### Choosing among crystals that contain gallium by formation energy

In this exercise, the formation energy of 12 crystals that contain gallium is calculated one candidate at a time, using SevenNet-0+D3(BJ) in SevenNet 0.13.0, until one comes within 0.10 eV/atom of -2.17 eV/atom.

For every candidate, the mean atomic mass is already known and is given in the following table.

```
candidate,structure,mean atomic mass (u)
Al2GaInN4,P-42m,36.82
ScAl2GaN4,P-42m,28.08
Sc2AlGaO6,R3,28.26
GaIn4P5,R3m,68.39
Ga2AsP,R3m,61.34
Lu4NbGaO10,Cc,63.91
Ga3InS4,P3m1,56.53
ZnGa2SiAs4,I-42m,66.57
LuGa2InO6,P-3m1,52.52
ScGaIn2O6,R-3,44.03
YGa2BiO6,R3,53.33
AlGa4As5,R3m,68.05
```

Previous work on crystals that contain gallium shows that a higher mean atomic mass mostly comes with a higher formation energy, which gives us a sensible order in which to try the candidates. First, GaIn4P5 is calculated, giving a formation energy of -0.19 eV/atom. Since the value is too high, we try ScGaIn2O6, whose mean atomic mass is lower at 44.03 u. The result is -2.20 eV/atom. That matches the target of -2.17 eV/atom within the tolerance, and the search is complete after two runs.